At what pressure does the Fermi velocity of V2GeSn (Pmmm) reach 3.652 ×10⁵ m/s, within 0.010 ×10⁵ m/s? To be settled by PBEsol calculations in Quantum ESPRESSO. The available settings are 0, 4, 8 and 12 GPa. No runs are possible between or beyond them.

The first calculation, at 0 GPa, comes out at 3.541 ×10⁵ m/s.
A value below the target at the end of the range leaves only one direction open. The run with 8 GPa comes next and gives 3.731 ×10⁵ m/s.
Drawing a straight line through the last two points puts the target near 4.7 GPa. The closest setting on offer is 4 GPa. Result: 3.646 ×10⁵ m/s.
That meets the target of 3.652 ×10⁵ m/s within tolerance. No further runs needed.